**Finding the strain along [110] under uniaxial stress that gives NbAlPb2O6 (P4/mmm) its desired minimum direct gap**

Calculations with HSE06@PBE, performed in GPAW 26.7.0, are used to locate the strain along [110] under uniaxial stress at which NbAlPb2O6 (P4/mmm) has a minimum direct gap of 2.478 eV, within 0.005 eV. Before these calculations, the structures were relaxed with a different method, PBE. Calculations are available only at the following settings: 0, +1, +2 and +3 %.

The search begins at +2 %, where the result is 2.413 eV.

Because the value is below the target and its trend is not yet known, the next run is placed at +1 %. It gives 2.450 eV.

A linear estimate from the two most recent results points to roughly +0.2 %. The closest setting that can be used is 0 %, and it yields 2.479 eV.

This meets the target within the tolerance, and three runs were needed in all.